## Search for a target band gap among crystals of two elements

Which of 14 crystals of two elements has a band gap of 3.0 eV, within 0.1 eV? To answer this, the band gap is computed for each candidate in turn, with B3PW91 in PySCF. The structures used here had been relaxed previously with a separate method, PBE.

The mean atomic mass of each candidate is already known and is listed below.

```json
[
  {"candidate": "GeTe (rock salt)", "mean atomic mass (u)": 100.11},
  {"candidate": "ZnS (P6_3mc)", "mean atomic mass (u)": 48.72},
  {"candidate": "ZnS (wurtzite)", "mean atomic mass (u)": 48.72},
  {"candidate": "SiGe7 (P-43m)", "mean atomic mass (u)": 67.06},
  {"candidate": "BN (wurtzite)", "mean atomic mass (u)": 12.41},
  {"candidate": "SiC (zinc blende)", "mean atomic mass (u)": 20.05},
  {"candidate": "ZnTe (zinc blende)", "mean atomic mass (u)": 96.49},
  {"candidate": "GeSn (wurtzite)", "mean atomic mass (u)": 95.67},
  {"candidate": "SiGe (Pmna)", "mean atomic mass (u)": 50.36},
  {"candidate": "ZrSe2 (P4_2/nmc)", "mean atomic mass (u)": 83.06},
  {"candidate": "CaC2 (I4/mmm)", "mean atomic mass (u)": 21.37},
  {"candidate": "SrC2 (I4/mmm)", "mean atomic mass (u)": 37.21},
  {"candidate": "BAs (zinc blende)", "mean atomic mass (u)": 42.87},
  {"candidate": "SiGe (Imm2)", "mean atomic mass (u)": 50.36}
]
```

For crystals of two elements, a higher mean atomic mass has in earlier results usually been accompanied by a smaller band gap. The next candidate was selected accordingly.

For the first candidate, ZnTe, the band gap comes out as 2.3 eV.

Since the result is too low, ZrSe2 is chosen next for its lower mean atomic mass of 83.06 u. Its calculated value is 1.6 eV.

The result for ZrSe2 moved away from the target, contrary to the rule of thumb, so the mean atomic mass does not alone determine the outcome. The search continues. Since the result is too low, SiGe (Pmna) is chosen next for its lower mean atomic mass of 50.36 u. Its calculated value is 1.5 eV.

The calculation for SiGe (Pmna) moved the result away from the target, in contradiction to the rule of thumb. The mean atomic mass alone does not decide the outcome, and further candidates are calculated. Since the result is too low, CaC2 is chosen next for its lower mean atomic mass of 21.37 u. Its calculated value is 3.0 eV.

The calculation for CaC2 gives 3.0 eV, within the tolerance of the target. In total, four runs were made.